The task is to find the biaxial strain in the (0001) plane at which LiNbF6 (R-3) has a volume per atom of 14.25 Å³, within 0.04 Å³. I use PBEsol calculations in Quantum ESPRESSO 7.5 for it. The available runs cover -3, -2, -1 and 0 %, with nothing in between.

The first result, at 0 %, is 15.05 Å³. At this point the result is too high, and stretching a crystal usually gives it more volume. That points to −2 %, and the run there gives 14.53 Å³.

From the last two runs, a linear estimate gives about −3.1 %. The nearest available setting is −3 %, and there I get 14.26 Å³. It falls within the tolerance, which ends the search after three runs.